Adjustment of the strain normal to the plane of ZnCd2Se2S (Cm) by variation of the biaxial strain in the (100) plane

This page records a search for the biaxial strain in the (100) plane that gives ZnCd2Se2S (Cm) a strain normal to the plane of -0.75 %, within 0.20 %. All runs were made with Stillinger-Weber in LAMMPS. The runs are restricted to -2, -1, +1 and +2 %.

A first run at -2 % gives 1.54 %. It is known that a crystal that is stretched in a plane usually gets thinner across it. With the current value too high, the search was therefore moved to +1 %, which gave -0.73 %. This result is accepted, as it falls within the tolerance of the target. The search required two runs.